To find which of 13 sheets that contain zirconium has an electron affinity of 3.86 eV within 0.10 eV, candidates are calculated singly with r2SCAN in GPAW.

The table lists the mean nearest-neighbour distance of each candidate from earlier calculations.

```
candidate   mean nearest-neighbour distance (Å)
Zr4SeS7                                    2.57
ZrHf3Se5S3                                 2.60
ZrHf3Se8                                   2.68
ZrPbBr6                                    2.69
ZrHf3S8                                    2.55
ZrHf3SeS7                                  2.56
ZrHfSe4                                    2.68
ZrTiPtS6                                   2.43
ZrI2                                       2.95
ZrBr2                                      2.76
ZrTiSn2S8                                  2.50
ZrSnSe4                                    2.69
ZrTiSe2S2                                  2.51
```

Earlier data on sheets that contain zirconium show that the electron affinity is mostly smaller where the mean nearest-neighbour distance is larger. This holds for sheets that contain zirconium and directs the search.

1. For ZrHfSe4, the first candidate, the electron affinity comes out as 5.06 eV.
2. Too high, so the search moves to a larger mean nearest-neighbour distance. ZrI2, with 2.95 Å, gives 3.81 eV.

This crystal meets the target of 3.86 eV, so the search stops here.